The aim is to find, among 13 films that contain molybdenum, one with a density of states near the Fermi level of 0.39 states/eV per atom, give or take 0.03 states/eV per atom. Candidates are calculated one by one with PBEsol in GPAW 26.7.0.

From previous calculations, the mean nearest-neighbour distance of every candidate is known. The table lists them.

| candidate | crystal structure | film | mean nearest-neighbour distance (Å) |
|---|---|---|---|
| MoSiC2(11-20) | R3m | 6.2 Å | 1.877 |
| RuMo(11-20) | WC type | 6.9 Å | 2.582 |
| Mo5Ge2C3(11-20) | – | 7 Å, Ge at the surface | 2.250 |
| MoC(10-10) | – | 8 Å, C at the surface | 2.120 |
| Nb2Mo7(111) | – | 8 Å, Nb at the surface | 2.603 |
| WMo2(001) | I4/mmm | 9.4 Å | 2.639 |
| WMoGe2(10-10) | P-3m1 | 10.9 Å | 2.510 |
| TiMoSi2Ge2(100) | C2 | 4.2 Å | 2.557 |
| WMoSi4(001) | I4_1/amd | 3.9 Å | 2.497 |
| TiMoSi2(010) | P-6m2 | 5.8 Å | 2.478 |
| Nb2WMo2(10-11) | R-3m | 11.3 Å | 2.674 |
| TaMoSi2Ge2(100) | C2/m | 8.1 Å | 2.584 |
| WMoC2(11-20) | P-6m2 | 5.8 Å | 2.083 |

Among films that contain molybdenum, a larger mean nearest-neighbour distance has mostly gone with a higher density of states near the Fermi level in earlier results. That is used here to pick candidates.

We start with WMoGe2(10-10). Its density of states near the Fermi level comes out at 0.71 states/eV per atom. That is too high, so a crystal with a smaller mean nearest-neighbour distance is next: Mo5Ge2C3(11-20), whose mean nearest-neighbour distance is 2.250 Å. It gives 0.61 states/eV per atom. The result is above the target. Moving to a smaller mean nearest-neighbour distance, we try WMoC2(11-20) (2.083 Å), which gives 0.58 states/eV per atom. Above target. Next is MoSiC2(11-20), chosen for its smaller mean nearest-neighbour distance (1.877 Å), and it gives 0.38 states/eV per atom. This crystal meets the target, so the search is done.